# The lattice parameter a of BiI (C2/m) and the share of I replaced by Br needed to reach a given value

For BiI (C2/m), we look for the share of I replaced by Br that brings the lattice parameter a to 13.936 Å, allowing a deviation of 0.030 Å, and we do so by running r2SCAN+D3(BJ) calculations in the unnamed code. We should keep in mind that runs are possible only at 0, 25, 50, 75 and 100 %.

We begin at 100 %, where the calculation yields 13.717 Å.

The first run was made at one end of the range of settings, and its value came out too low. Only settings on one side of it are left to try, so we turn next to 75 %, which gives 13.885 Å.

We are moving in the right direction but have not gone far enough. Continuing to 50 %, we obtain 13.953 Å.

The result therefore lies close enough to the target of 13.936 Å, and we stop after three runs.